# Search for a wanted longitudinal speed of sound among crystals that contain niobium

We look for a crystal with a longitudinal speed of sound of 6.5 km/s, within 0.1 km/s, among 8 crystals that contain niobium. Candidates are calculated one at a time with PBEsol, using VASP. Previous calculations provide the volume per atom for all candidates, summarised here.

```
candidate,structure,volume per atom (Å³)
NbAg3S4,P-43m,26.07
NbW2MoSi8,Cmmm,13.60
Ta3NbB4,Pm-3m,11.90
TiNbNO3,P2_1,10.11
Ta2NbCN2,P-6m2,10.85
Ba2ZrNbO6,Fm-3m,14.14
TaNb2N3,R32,10.65
Nb6BiSb,Pm-3,18.30
```

Since earlier results for crystals that contain niobium mostly pair a larger volume per atom with a lower longitudinal speed of sound, the volume per atom of each candidate serves as a guide to its longitudinal speed of sound.

The first candidate is Ta2NbCN2, and its longitudinal speed of sound comes out at 7.0 km/s. The result is above the target. We therefore move to a crystal with a larger volume per atom, namely Ta3NbB4 (11.90 Å³), which gives 6.5 km/s. This crystal meets the requirement, and the search ends here.